## Choice of the share of Te replaced by S for a wanted lattice parameter a in CdTe (rock salt)

The share of Te replaced by S is sought at which the lattice parameter a of CdTe (rock salt) reaches 5.8059 Å, within 0.0300 Å. This is answered by calculations with r2SCAN in VASP. The runs are limited to 0, 25, 50, 75 and 100 %.

First, 25 % is tried. It gives 5.9519 Å.

The value is too high. Which way to go cannot be told from one run. A second run at 0 % gives 6.0867 Å.

By a linear estimate, about 52 % is needed. This is rounded to 50 %. There, 5.8043 Å is obtained.

This meets the target: 5.8043 Å at 50 %. The total is three runs.